# Finding the pressure that gives HfTiO4 (P-4m2) a chosen density

Goal of this search: a density of 7.96 g/cm³ for HfTiO4 (P-4m2), with a tolerance of 0.02 g/cm³. The setting varied is pressure. Calculations use PBE in SIESTA. The choice of settings is fixed. Calculations can be done at 0, 3, 6 and 12 GPa, and at no other values.

The search begins at 0 GPa, with a result of 7.46 g/cm³. Our value is too low. Because pressure raises the density, the search moves toward 3 GPa. That run gives 7.60 g/cm³. Next comes a linear estimate. The last two runs point to about 10.7 GPa. At 12 GPa, the closest setting, the result is 7.95 g/cm³. It meets the tolerance. In total the search took three runs.